### Screening of crystals of space group P3m1 for a target band gap

A band gap of 1.69 eV, to within 0.07 eV, is sought among 11 crystals of space group P3m1. One candidate at a time is calculated with LDA (VWN) in FLEUR MaX-R8.1. The calculations were performed on structures previously relaxed at the PBE level.

Known values of the mean atomic mass are given for all candidates in the following table.

```
candidate  mean atomic mass (u)
AlInAs2                      73
NiPt2Rh                     138
In2SbAs                     107
MgZnO2                       30
Al2SbAs                      63
Ga2SbAs                      84
MgZn5S6                      45
LaYO3                        55
Al3AsP2                      36
GaBSbAs                      69
Al2BiAs                      84
```

Among crystals of space group P3m1, those with a higher mean atomic mass have mostly been found to have a smaller band gap. The choice is guided accordingly.

The first candidate is Al3AsP2, and its band gap comes out as 1.44 eV.

Since the result is too low, a lower mean atomic mass is required. The candidate MgZnO2 (30 u) gives 1.67 eV.

This is the crystal that was sought, and the search ends after two runs.